Pressure and the density of LiPbN (P4_2/mmc)

We search for the pressure that brings the density of LiPbN (P4_2/mmc) to 7.65 g/cm³ within 0.03 g/cm³, using PBE in VASP. We can run calculations only at 0, 1.5, 3, 4.5 and 6 GPa.

We start at 0 GPa and obtain 7.29 g/cm³. The current result is too low, and pressure raises the density. The search therefore tries 1.5 GPa next and obtains 7.47 g/cm³. From the last two runs, a linear estimate gives about 3.0 GPa. The closest setting is 3 GPa, and it gives 7.64 g/cm³. That result meets the tolerance, and the search ends after three runs.